**Screening crystals of two elements for a target volume per atom**

Target: a volume per atom of 11.87 Å³, within 0.60 Å³. Candidates: 11 crystals of two elements. Method: PBE+D2 in ABINIT, one candidate at a time.

Each candidate's mean atomic mass is already known. It is listed below.

| candidate | structure | mean atomic mass (u) |
|---|---|---|
| YB2 | P6/mmm | 37 |
| SnO2 | P4_2/mnm | 50 |
| CdSe | wurtzite | 96 |
| TiAs | zinc blende | 61 |
| TiSi | Cmmm | 38 |
| BN | P6_3/mmc | 12 |
| MgB2 | P6/mmm | 15 |
| ZrB2 | P6/mmm | 38 |
| MoS2 | P-3m1 | 53 |
| TiB2 | P6/mmm | 23 |
| CrB2 | P6/mmm | 25 |

The choice follows a trend seen in earlier results for crystals of two elements. When the mean atomic mass is higher, the volume per atom is mostly larger too.

We start with CrB2. It gives 7.48 Å³. This is too low. So a crystal with a higher mean atomic mass is next: ZrB2, with 38 u. It gives 10.07 Å³. Linear estimate: a mean atomic mass of about 47 u. Nearest remaining candidate: SnO2 (50 u). Result: 12.27 Å³. This is the crystal the search looked for.